**A crystal with a chosen longitudinal speed of sound among crystals that contain cobalt**

Which of these 14 crystals that contain cobalt comes to a longitudinal speed of sound of 6.64 km/s, within 0.09 km/s? Each is calculated in turn with PET-OMat-S using UPET.

Previous calculations supply the following values of mean nearest-neighbour distance:

| candidate | structure | mean nearest-neighbour distance (Å) |
|---|---|---|
| AlCoCu | Imma | 2.4870 |
| TaAl2Co3 | Cm | 2.4706 |
| Ti3CoNi4Si4 | Pm | 2.3584 |
| Hf2CoPd | Heusler | 2.8091 |
| CoNiPt | I4mm | 2.5232 |
| Fe6CoPt | P4/mmm | 2.4997 |
| VCo2WSi2 | Pmc2_1 | 2.3408 |
| Ta2Co9W | R3m | 2.4913 |
| V2CoNiSi2 | R3m | 2.3342 |
| CoPt3Si4 | Pm | 2.3708 |
| Co2CuAg | P-6m2 | 2.5619 |
| Co2PtSi6 | Immm | 2.3445 |
| AlCoPt2 | R3m | 2.5478 |
| HfCo3 | R-3m | 2.5144 |

Among crystals that contain cobalt, a larger mean nearest-neighbour distance has mostly gone with a lower longitudinal speed of sound in earlier results, and the search uses this.

The calculation for CoPt3Si4, the first candidate, gives 5.08 km/s.

Too low. The next candidate should have a smaller mean nearest-neighbour distance, so we take V2CoNiSi2 (2.3342 Å). Its result is 7.31 km/s.

The last two results, joined by a straight line, reach the target at a mean nearest-neighbour distance of about 2.3452 Å. Next comes Co2PtSi6, the closest left at 2.3445 Å, which gives 5.99 km/s.

Since the value falls short of the target, VCo2WSi2 follows, with a smaller mean nearest-neighbour distance of 2.3408 Å. It yields 6.59 km/s.

This crystal is therefore the one sought, and the search ends after four runs.